I search 15 crystals of two elements for a mean nearest-neighbour distance of 1.71 Å, allowing 0.06 Å. One candidate at a time, I compute the mean nearest-neighbour distance with PBEsol in Quantum ESPRESSO 7.5.

The table lists the mean atomic mass, which I already have for all candidates.

| candidate | structure | mean atomic mass (u) |
|---|---|---|
| Sn5C | P3m1 | 100.9 |
| Cu3Au | R-3m | 96.9 |
| ReSi | P2_13 | 107.1 |
| MgO | R3m | 20.2 |
| GaNi | CsCl type | 64.2 |
| KCl | CsCl type | 37.3 |
| Cr3Ge | Cu3Au type | 57.2 |
| CaC2 | I4/mmm | 21.4 |
| Hf2N | rutile | 123.7 |
| PtIr3 | Pmmn | 192.9 |
| AlCu | Pmmn | 45.3 |
| RuAs | wurtzite | 88.0 |
| BaBi3 | Cu3Au type | 191.1 |
| CO2 | I-42d | 14.7 |
| PtRu2 | P6_3/mmc | 132.4 |

In earlier results for crystals of two elements, the mean nearest-neighbour distance is mostly larger when the mean atomic mass is higher. This tells me which candidate to try. First I calculate Cr3Ge: 2.56 Å. Too high. I move to a lower mean atomic mass and choose CO2 (14.7 u), which gives 1.39 Å. I draw a straight line through the last two results. It meets the target at a mean atomic mass near 26.3 u, so I take CaC2, with 21.4 u, and get 1.69 Å. With this I have found the crystal for the target of 1.71 Å after three runs.